**Screening crystals that contain antimony for a required Debye temperature**

Among 12 crystals that contain antimony, we want the one whose Debye temperature lies within 5.00 K of 322.26 K. We calculate the Debye temperature for one candidate at a time with PBE, using GPAW.

The table below lists the mean nearest-neighbour distance of each candidate, taken from earlier calculations.

| candidate | structure | mean nearest-neighbour distance (Å) |
|---|---|---|
| GaSb | wurtzite | 2.6873 |
| TaRuSb | half-Heusler | 2.6766 |
| Al4SbAs3 | P-43m | 2.5228 |
| B3SbAs2 | Imm2 | 2.1107 |
| AlSb | zinc blende | 2.6926 |
| AlGaInSb3 | Imm2 | 2.7249 |
| Al2BSb2As | P3m1 | 2.3854 |
| Na3Sb | P6_3/mmc | 3.1335 |
| In4Sb3As | P-43m | 2.7693 |
| Al2GaSbAs2 | Cm | 2.5180 |
| GaAlSb2 | R3m | 2.6900 |
| In3Sb2P | I-4m2 | 2.7389 |

In earlier results for crystals that contain antimony, candidates with a larger mean nearest-neighbour distance mostly showed a lower Debye temperature. That trend guides the selection here.

First up is GaSb, with a calculated Debye temperature of 246.83 K. Since the value is too low, the next choice is Al2GaSbAs2, whose mean nearest-neighbour distance of 2.5180 Å is smaller. It yields 323.02 K. This is close enough to the target, and the search among the candidates ends here after two runs.